The task is to identify which of 10 crystals of space group R3m has an effective hole mass of 0.75 mₑ, within 0.06 mₑ. The effective hole mass is calculated with PBE+D3(BJ) in VASP, one candidate at a time. For each candidate, the band gap is available from earlier calculations. The values are as follows.

| candidate | band gap (eV) |
|---|---|
| LiPO3 | 3.122 |
| Sb3AsTe5S | 0.303 |
| InSb3S6 | 0.421 |
| Sc4SbAs3Te4Se8 | 0.318 |
| AuSbAsBr | 0.436 |
| Al4TeSeS2 | 0.325 |
| LiPNF | 1.156 |
| Ga4TeSeS2 | 0.361 |
| Bi2Te2Se | 0.371 |
| Hg2PbI6 | 1.114 |

Since earlier results for crystals of space group R3m show a larger effective hole mass mostly where the band gap is larger, the candidates are chosen with this in view. The search begins with Sb3AsTe5S, which gives 0.15 mₑ. Since the result is too low, the search moves to a larger band gap. The candidate Hg2PbI6, whose band gap is 1.114 eV, gives 0.87 mₑ. The value is above the target. A smaller band gap is therefore sought, and InSb3S6 (0.421 eV) is calculated next, giving 0.71 mₑ. This crystal therefore meets the target of 0.75 mₑ, and the search concludes after three runs.